### Searching crystals that contain sulfur for a target band gap

Which of 10 crystals that contain sulfur has a band gap of 0.417 eV, within 0.050 eV? This is found by calculations with PW91 in Quantum ESPRESSO 7.5, one candidate at a time.

The mean atomic mass is already known for each candidate. It is listed below.

\begin{tabular}{lr}
\hline
candidate & mean atomic mass (u) \\
\hline
PbS (rock salt) & 120 \\
Zn2SeS (P3m1) & 60 \\
Cd2Hg2SeS3 (P3m1) & 100 \\
Zn2TeS (P3m1) & 73 \\
TaInS2 (P-6m2) & 90 \\
Cd2Pb2SeS3 (P3m1) & 102 \\
AgGaS2 (R3m) & 60 \\
Zn3SeS2 (P3m1) & 57 \\
Hg2SeS (P3m1) & 128 \\
Hg2TeS (P3m1) & 140 \\
\hline
\end{tabular}

Earlier results for crystals that contain sulfur show that those with a higher mean atomic mass mostly have a smaller band gap. This is used to guide the choice. The search begins with Cd2Pb2SeS3. It gives 1.144 eV. The result is too high. A higher mean atomic mass is therefore sought. Hg2TeS is chosen (140 u), and it gives 0.000 eV. The target is placed at a mean atomic mass of about 126 u by a straight line. The nearest candidate left is Hg2SeS, with 128 u. It gives 0.000 eV. The value is too low. The next candidate, PbS, has a lower mean atomic mass (120 u). For it, 0.481 eV is obtained. The search ends without a match. From the results so far and the search rule, the wanted crystal should have a mean atomic mass between 120 u and 128 u. No untried candidate falls in this range. The closest result was obtained for PbS, at 0.481 eV.